Screening crystals of space group Imm2 for a prescribed band gap

The aim is to find, among 10 crystals of space group Imm2, a crystal whose band gap equals 1.1 eV to within 0.1 eV. Candidates are evaluated successively by revPBE calculations with GPAW. For each candidate, the volume per atom has been determined in earlier calculations. These values are collected below.

\begin{tabular}{lr}
\hline
candidate & volume per atom (Å³) \\
\hline
ScAlGaN3 & 10.1 \\
Al2GaSb2As & 28.4 \\
YAlGaN3 & 11.3 \\
Al3SbAsP & 25.0 \\
In3SbAsP & 31.1 \\
Al3As2P & 23.0 \\
Al2GaAsP2 & 22.2 \\
Si3Ge & 21.6 \\
AlGaInN3 & 10.6 \\
AlGaInP3 & 23.1 \\
\hline
\end{tabular}

Within crystals of space group Imm2, a larger volume per atom has mostly been found together with a smaller band gap in previous results, and this observation informs which candidate is examined next.

The first candidate is Al3As2P, with a calculated band gap of 1.6 eV. The result being too high, the search proceeds to Al2GaSb2As, whose volume per atom of 28.4 Å³ is larger. It returns 0.4 eV. Drawing a straight line through the last two points, the target corresponds to a volume per atom near 25.2 Å³. Of those left, Al3SbAsP is closest at 25.0 Å³, and its result is 1.2 eV. With this result, the desired crystal has been found after three runs in total.